The aim is to find the biaxial strain in the (100) plane at which the volume per atom of LaGaAs (I-4m2) comes to 23.019 Å³, within 0.020 Å³. Calculations with PBE+D3(BJ) in CP2K are used for this. The available settings are limited to -3, -2, -1 and 0 %, and no runs can be made at other values.

The first run, at −1 %, gives 23.211 Å³. As stretching a crystal usually gives it more volume, and the present result is too high, the setting −3 % lies on the appropriate side. Its run gives 22.877 Å³. A straight line through the last two runs reaches the target at about −2.1 %. The nearest setting available is −2 %, which gives 23.021 Å³. This agrees with the target of 23.019 Å³ within the tolerance. The search stops.